Which of 8 crystals of space group Pmmm has a Debye temperature of 307.2 K, within 9.0 K, is determined with MACE-MPA-0 in MACE 0.3.16, the Debye temperature being calculated for one candidate at a time.

Earlier calculations give the following values of the mean nearest-neighbour distance for the candidates.

```json
[
  {"candidate": "TiMnGa2", "mean nearest-neighbour distance (Å)": 2.70},
  {"candidate": "ZrHf3C3O", "mean nearest-neighbour distance (Å)": 2.29},
  {"candidate": "MnPdPtRu", "mean nearest-neighbour distance (Å)": 2.74},
  {"candidate": "Fe2CoPd", "mean nearest-neighbour distance (Å)": 2.51},
  {"candidate": "Fe6Co5Ni", "mean nearest-neighbour distance (Å)": 2.47},
  {"candidate": "TaRu2W", "mean nearest-neighbour distance (Å)": 2.75},
  {"candidate": "Ni2PdPt", "mean nearest-neighbour distance (Å)": 2.63},
  {"candidate": "Hf4TiSiGeSnO16", "mean nearest-neighbour distance (Å)": 1.94}
]
```

Earlier results for crystals of space group Pmmm show that a larger mean nearest-neighbour distance mostly goes with a lower Debye temperature. This is used to guide the choice.

Hf4TiSiGeSnO16 is calculated first and yields 539.8 K.

The result exceeds the target, and a candidate with a larger mean nearest-neighbour distance is therefore chosen, namely Fe2CoPd (2.51 Å). It yields 302.8 K.

This crystal matches the target of 307.2 K, and the search is stopped.